Search over share of Pb replaced by Sn for a target maximum zone-centre vibration frequency in PbTe (rock salt)

For PbTe (rock salt), we vary the share of Pb replaced by Sn until the maximum zone-centre vibration frequency matches 81.3 cm⁻¹ within 0.6 cm⁻¹. All runs use PBE in VASP. The available settings are limited to 0, 25, 50 and 75 %.

We start at 75 % and obtain 84.6 cm⁻¹. The result at the extreme setting exceeds the target, which leaves settings on a single side. Of these, 25 % is the next to run, and it returns 76.1 cm⁻¹. From a straight line through the two most recent runs, the target lies at roughly 56 %. At 50 %, the closest available setting, we find 81.3 cm⁻¹. This satisfies the tolerance, and the search concludes.